### Looking for a target density of states near the Fermi level among crystals that contain cerium

Out of 11 crystals that contain cerium, we want the one with a density of states near the Fermi level of 1.51 states/eV per atom, give or take 0.10 states/eV per atom. Each candidate gets its own LDA run in VASP.

First, the volume per atom of each candidate. These come from earlier calculations.

| candidate | volume per atom (Å³) |
|---|---|
| CeZnSbO (P4/nmm) | 19.076 |
| CeZrNi4 (F-43m) | 13.712 |
| CeFe2Si2 (I4/mmm) | 14.528 |
| Ce2SiGe (Pmn2_1) | 22.376 |
| Ce3In (Cu3Au type) | 24.811 |
| Ce3Sn (Cu3Au type) | 24.809 |
| CeTe (zinc blende) | 42.926 |
| CeTe (CsCl type) | 26.494 |
| CeGaNi (P-62m) | 16.936 |
| CeTe (rock salt) | 29.665 |
| Ce3Ga (Cu3Au type) | 22.384 |

We look at earlier results for crystals that contain cerium. Those with a larger volume per atom mostly show a higher density of states near the Fermi level. So we choose with that in mind.

1. Start with CeTe (rock salt). It comes out at 3.74 states/eV per atom.
2. Above target. Next is CeGaNi, whose volume per atom is smaller, at 16.936 Å³. We get 0.99 states/eV per atom.
3. From the last two points, a straight line gives a volume per atom of roughly 19.343 Å³. CeZnSbO is closest among the rest, at 19.076 Å³. We get 1.56 states/eV per atom.

That matches 1.51 states/eV per atom. This is the one. It took three runs.